Crystals that contain indium screened for a given effective hole mass

Among 16 crystals that contain indium, one with an effective hole mass of 0.805 mₑ, within 0.030 mₑ, was sought. Each candidate was calculated in turn with mBJ in VASP. Before these calculations, the structures had been relaxed with PBEsol.

Values of the band gap from earlier calculations are given below for all candidates.

```
candidate,band gap (eV)
In3As2P (P3m1),0.8
Y6ScInN8 (C2/m),1.4
Ga3In3Sb3As2P (Pm),0.3
ScAl2InN4 (P3m1),2.5
RbInSe2 (R-3m),2.4
AlGaIn2Te6 (P1),1.1
In2BP3 (I-4m2),1.0
Ga2InN3 (P3m1),1.5
Cs2GaInSe4 (I-42m),2.8
AlGa3In2P6 (Cm),2.1
Sc2GaInO6 (P-3m1),4.2
ScIn2N3 (P-3m1),2.3
AlGaIn2N4 (R3m),1.3
GaInTl2Se4 (I-42m),1.1
In3SbP2 (I-4m2),0.7
AlIn2AsP2 (Imm2),2.0
```

The candidates were ordered using earlier results for crystals that contain indium: in those, a larger band gap mostly meant a larger effective hole mass.

The first candidate was GaInTl2Se4, with an effective hole mass of 0.501 mₑ. This was too low, so a crystal with a larger band gap came next: ScIn2N3, whose band gap was 2.3 eV. It gave 0.497 mₑ. With ScIn2N3, the result moved away from the target despite its band gap. The rule of thumb did not hold here, and the search went on. Since the value fell short of the target, Cs2GaInSe4, with its larger band gap of 2.8 eV, was taken next, giving 0.790 mₑ. The crystal sought had been found, after three runs.